The aim is to find the biaxial strain in the (100) plane that brings the density of NiCu2Ru (Cm) to 9.907 g/cm³, within 0.020 g/cm³. We answer this with PET-OMat-S in UPET 0.3.1. The available settings are limited to -2, -1, 0, +1 and +2 %.

A first run at 0 % gives a value of 9.773 g/cm³. The current value is too low. Since stretching a crystal usually lowers its density, the next run uses −1 % and gives 9.896 g/cm³. The search therefore ends after two runs, since the result falls within the tolerance.